Using rVV10 in the unnamed code, we calculate the elastic constant C12 of candidates from a set of 12 crystals that contain zinc, one at a time, until one lies within 3 GPa of 45 GPa.

Here are the mean nearest-neighbour distances of the candidates, all from earlier calculations.

\begin{tabular}{lrr}
\hline
candidate & structure & mean nearest-neighbour distance (Å) \\
\hline
ZnCl2 & R-3m & 2.4974 \\
ZnCoSe2 & P-4m2 & 2.4990 \\
ZnGa2SiAs4 & I-42m & 2.4417 \\
ZnSiSe3 & R-3 & 2.4382 \\
ZnPbS2 & P6\_3mc & 2.4861 \\
Zn2Al2Se5 & P-3m1 & 2.4816 \\
ZnPbTe2 & P6\_3mc & 2.8026 \\
ZnCdC2N4 & R-3m & 1.5032 \\
ZnI2 & P4\_2/nmc & 2.6638 \\
ZnAu & CsCl type & 2.7817 \\
ZnPbTeSe & R3m & 2.7386 \\
ZnAl2SiAs4 & I-42m & 2.4374 \\
\hline
\end{tabular}

Earlier results for crystals that contain zinc show that those with a larger mean nearest-neighbour distance mostly have a lower elastic constant C12. We use this to guide the choice.

1. First we calculate ZnPbTeSe and get 23 GPa.
2. Too low. We pick Zn2Al2Se5, whose mean nearest-neighbour distance is smaller at 2.4816 Å, and obtain 37 GPa.
3. A straight line through the last two results puts the target at a mean nearest-neighbour distance of about 2.3347 Å. Among the remaining candidates, ZnAl2SiAs4 comes nearest (2.4374 Å), and it gives 46 GPa.

With this result, the crystal we were after has been found.